Finding the pressure that gives SrCl2 (fluorite) a chosen lattice parameter a

The question now is at which pressure the lattice parameter a of SrCl2 (fluorite) reaches 6.866 Å, to within 0.010 Å. I answer it with PBE calculations in GPAW. Keep in mind that the only settings I am able to compute are 0, 1.5, 3 and 4.5 GPa.

The first run, at 0 GPa, gives 7.030 Å. I have a value that is too high. Because pressure usually shortens the lattice parameters, the next setting to try is 3 GPa, and it yields 6.861 Å. That meets the target 6.866 Å within the tolerance, and I stop.